# Adjusting the pressure to bring GaP (zinc blende) to a target elastic constant C11

GaP (zinc blende): which pressure gives an elastic constant C11 of 134.92 GPa, to within 0.40 GPa? Calculations with PBEsol in Quantum ESPRESSO 7.5 should answer this. Only 0, 0.5, 1 and 2 GPa can be run, and nothing else is available.

At 1 GPa the result is 138.57 GPa. Result above target, direction not yet known. A further run at 2 GPa gives 142.96 GPa. A straight line through the last two runs reaches the target at about 0.17 GPa. Nearest available setting is 0 GPa, which gives 134.08 GPa. With the target between the values at 0 GPa and 1 GPa, the next run is at 0.5 GPa. That gives 136.32 GPa. Search ended without a match. The target (134.92 GPa) falls between the results for 0 GPa and 0.5 GPa, which are adjacent settings, yet both are outside tolerance. 0 GPa comes nearest with 134.08 GPa. Linear interpolation puts the target at roughly 0.19 GPa.